# The mean nearest-neighbour distance across crystals that contain calcium and how to locate a target value

Here we search 14 crystals that contain calcium for a mean nearest-neighbour distance of 1.77 Å within 0.05 Å. We run optB88-vdW calculations in VASP 6.6.1, one candidate after the other.

The table below lists the mean atomic mass of each candidate, which is already known.

\begin{tabular}{lr}
\hline
candidate & mean atomic mass (u) \\
\hline
Ca2PI (R-3m) & 60 \\
Ca2GaSbO6 (P4/mmm) & 37 \\
CaTiO3 (cubic perovskite) & 27 \\
Ca2TeSe (P-6m2) & 72 \\
CaZrO3 (cubic perovskite) & 36 \\
CaC2 (I4/mmm) & 21 \\
Ca2N (R-3m) & 31 \\
SrCaTi2O6 (Fm-3m) & 32 \\
Ca3PbO (Pm-3m) & 69 \\
CaS (rock salt) & 36 \\
CaAlSiH (P3m1) & 24 \\
CaAl2Ge2 (P-3m1) & 48 \\
CaAl2Si2 (P-3m1) & 30 \\
Ca3GaO (Pm-3m) & 41 \\
\hline
\end{tabular}

The search is guided by a trend seen in earlier results for crystals that contain calcium, where a higher mean atomic mass mostly goes with a larger mean nearest-neighbour distance.

The search starts at Ca2TeSe, and the mean nearest-neighbour distance we obtain is 3.06 Å. Since we are above the target, we move to a lower mean atomic mass. The candidate is CaAlSiH (24 u), and it gives 2.08 Å. To bring the result down, we pick a crystal with a lower mean atomic mass, namely CaC2 at 21 u. The calculation gives 1.69 Å. After three runs, the search ends without a match. The results so far, together with the rule that guided the search, place the wanted crystal at a mean atomic mass between 21 u and 24 u, but none of the untried candidates falls in that range. The closest result was that of CaC2, at 1.69 Å.